I looked for a crystal among 10 lead-doped crystals with a substitution energy of 1.3 eV, give or take 0.1 eV. Each candidate was calculated in turn with PET-OMat-S in UPET. For each candidate, the change in volume per atom from earlier calculations is as follows.

\begin{tabular}{lrrr}
\hline
candidate & crystal structure & defect & change in volume (\%) \\
\hline
Ba2In2O5 & Ima2 & Pb-doped, cell of 36 atoms & 1.648 \\
GeO2 & P4\_2/mnm & Pb-doped, cell of 24 atoms & 6.252 \\
ZnS & zinc blende & Pb-doped, cell of 32 atoms & 3.839 \\
Nb6AlGa & Pm-3 & Pb-doped, cell of 32 atoms & 1.464 \\
Li2ZrO3 & C2/c & Pb-doped, cell of 36 atoms & 8.060 \\
Ta3Ga2 & P4/mbm & Pb-doped, cell of 30 atoms & 2.104 \\
Sc2GaInO6 & R3 & Pb-doped, cell of 40 atoms & 3.053 \\
Al3Ag & C2/m & Pb-doped, cell of 36 atoms & 2.777 \\
ZrTe & NiAs type & Pb-doped, cell of 36 atoms & 2.771 \\
GaIn3P4 & Amm2 & Pb-doped, −0.75\% biaxial strain in the (001) plane, cell of 32 atoms & 1.542 \\
\hline
\end{tabular}

For lead-doped crystals, earlier results point to a pattern: a larger change in volume per atom usually comes with a higher substitution energy. That is what I went by here.

1. For Pb-doped Nb6AlGa, the first one I calculated, the substitution energy is 1.1 eV.
2. That is too low, so next is a crystal with a larger change in volume per atom: Pb-doped Ba2In2O5, with 1.648 %. It gives 1.7 eV.
3. Above the target, so I went to a smaller change in volume per atom. Pb-doped GaIn3P4 (1.542 %) gives 1.6 eV.

After three runs, the search ends without a match. Going by the results so far and the rule I used to pick candidates, the crystal I am after should have a change in volume per atom between 1.464 % and 1.542 %, but none of the untried candidates falls in that range. The closest I got was Pb-doped Nb6AlGa, at 1.1 eV.